Target: a maximum zone-centre phonon frequency without LO shift of 568 cm⁻¹, give or take 10 cm⁻¹. Candidates: 16 crystals that contain copper. Method: LDA in CP2K, one crystal per run. Known mean nearest-neighbour distances of the candidates, from earlier calculations:

| candidate | structure | mean nearest-neighbour distance (Å) |
|---|---|---|
| CuHgTeS | P3m1 | 2.3557 |
| Cu2C | antifluorite | 2.1147 |
| Al3CoCu | P3m1 | 2.3861 |
| CuSbPCl | P3m1 | 2.5103 |
| Ga2Cu2Se3S | C2 | 2.3024 |
| Cu2ZnSnS4 | I-42m | 2.2789 |
| CuBiNCl | R3m | 2.3362 |
| CuN2 | fluorite | 2.0394 |
| Cu2HgGeS4 | I-42m | 2.2769 |
| TiCu2HgTe4 | I-42m | 2.5837 |
| ScInCu2O4 | C2/m | 1.8904 |
| CuS2 | R-3m | 2.3097 |
| CuSnO2 | P4mm | 2.0002 |
| CuBiSbCl | P3m1 | 2.5270 |
| In2CuBiSe2 | I-4m2 | 2.5651 |
| CuAsPCl | P3m1 | 2.4355 |

Earlier results for crystals that contain copper show that those with a larger mean nearest-neighbour distance mostly have a lower maximum zone-centre phonon frequency without LO shift. That guides the choice here.

First candidate: In2CuBiSe2. Its maximum zone-centre phonon frequency without LO shift comes out at 200 cm⁻¹.

Too low. So next a crystal with a smaller mean nearest-neighbour distance: ScInCu2O4, whose mean nearest-neighbour distance is 1.8904 Å. It gives 696 cm⁻¹.

A straight line through the last two results puts the target at a mean nearest-neighbour distance of about 2.0645 Å. Of the candidates left, CuN2 comes nearest, at 2.0394 Å, and gives 363 cm⁻¹.

Join the last two results with a straight line and the target falls at a mean nearest-neighbour distance near 1.9477 Å. We take CuSnO2, with 2.0002 Å, and get 565 cm⁻¹.

So this is the crystal we were looking for.